The volume per atom of Zn4CdS5 (R3m) depends on the strain along [0001] under uniaxial stress. We look for the setting that gives 20.06 Å³, within 0.01 Å³. Each run uses PBEsol in SIESTA. We restrict the search to the settings we can compute, which are 0, +0.75, +1.5 and +2.25 %.

We start at +2.25 %. The result is 20.22 Å³.
Physics points the way here: stretching a crystal usually gives it more volume. With the value too high, we pick +1.5 %. The result is 20.17 Å³.
The linear estimate from the last two runs is about -0.15 %. The nearest setting we can use is 0 %. The result is 20.06 Å³.
This lies within the tolerance of the target, so the search ends.